At which biaxial strain in the (100) plane does TaPb2BiO6 (Amm2) have a mean nearest-neighbour distance of 2.0786 Å, within 0.0010 Å? The calculations below, done with PBEsol in VASP 6.6.1, answer this. The setup allows runs at -3, -1.5, 0, +1.5 and +3 % and at no other settings.

At −3 %, the first run gives 2.0577 Å.

The value so far is too low. Since stretching a crystal usually moves its atoms apart, the next run was −1.5 %, which gave 2.0629 Å.

The last two runs give a linear estimate of about +3.0 %. The next run is at +3 %, the nearest setting, and gives 2.0784 Å.

That is close enough to 2.0786 Å, so no further runs are needed.